**Searching films that contain manganese for a crystal with a target net spin moment per atom**

The task was to identify, among 12 films that contain manganese, a crystal with a net spin moment per atom of 1.164 μB ± 0.080 μB. I calculated candidates one by one using r2SCAN in VASP. The crystal structures were relaxed beforehand with PBEsol.

The table below gives the density of states near the Fermi level of each candidate, taken from earlier calculations.

\begin{tabular}{lrrr}
\hline
candidate & crystal structure & film & DOS within 0.2 eV of the Fermi level (states/eV per atom) \\
\hline
CaMnSn(100) & P4/nmm & 6.7 Å & 0.674 \\
CaMn2P2(11-20) & P-3m1 & 3.7 Å & 0.539 \\
Mn3Ga(10-10) & – & 9 Å, Ga at the surface & 0.787 \\
Mn2Fe5Co3(110) & – & 10 Å, Mn at the surface & 0.650 \\
Mn2Ga5(100) & P4/mbm & 4.3 Å & 0.616 \\
MnSn2(101) & I4/mcm & 4.1 Å & 0.622 \\
MnFe(110) & CsCl type & 3.9 Å & 0.878 \\
MnAl2FeGe2(100) & – & 8 Å, Fe at the surface & 0.457 \\
Ba2TiMnTeSe5(10-10) & – & 12 Å, Te at the surface & 0.269 \\
MnAlGe(001) & P4/nmm & 5.8 Å & 0.469 \\
Mn2RuSi(110) & F-43m & 4.0 Å & 0.510 \\
MnGaCo2(110) & Heusler & 4.0 Å & 0.823 \\
\hline
\end{tabular}

I guide the choice by a trend seen in earlier results for films that contain manganese: those with a higher density of states near the Fermi level mostly have a larger net spin moment per atom. My first calculation was for MnFe(110). It gave 3.324 μB. Since the value exceeds the target, I took MnAl2FeGe2(100), whose density of states near the Fermi level is lower at 0.457 states/eV per atom. The result was 0.789 μB. Linear estimate: density of states near the Fermi level of about 0.519 states/eV per atom. Nearest remaining candidate: Mn2RuSi(110), 0.510 states/eV per atom. Result: 2.002 μB. The two latest results, joined by a straight line, point to a density of states near the Fermi level of roughly 0.473 states/eV per atom. I chose MnAlGe(001), whose density of states near the Fermi level of 0.469 states/eV per atom is closest, and got 1.201 μB. With this result inside the tolerance, I have found the crystal, after four runs.